The aim was a minimum direct gap of 1.665 eV for MgGeSn4O6 (P4mm), within 0.010 eV, by varying the pressure. Calculations used HSE06@PBE in GPAW 26.7.0. The structures used here had been relaxed with rev-vdW-DF2. Only 0, 1.5, 3 and 4.5 GPa are available as settings for the runs.

We started at 0 GPa. This gives 1.490 eV.

An extreme setting was tried first. It gave a value that was too low, which left settings on one side only. The second run, with 1.5 GPa, gave 1.602 eV.

A straight line through the last two runs reaches the target at about 2.3 GPa. The nearest available setting is 3 GPa, which gives 1.660 eV.

This meets the target within the tolerance. The search required three runs.